For Mg4TeSe3 (Pm-3m), the question is at which biaxial strain in the (111) plane the mean nearest-neighbour distance reaches 2.7960 Å, within 0.0030 Å. Calculations with HSE06 in VASP answer it one run at a time. Only the following settings can be computed: -2, -1, 0, +1 and +2 %.

A first calculation at +2 % yields 2.8211 Å. It is known that stretching a crystal usually moves its atoms apart. Because the result obtained so far is too high, the next run uses +1 %, and it yields 2.8075 Å. A linear estimate from the last two runs puts the target near +0.2 %. The nearest setting we can use is 0 %, and it yields 2.7942 Å. This is close enough to the target of 2.7960 Å, so the search stops after three runs.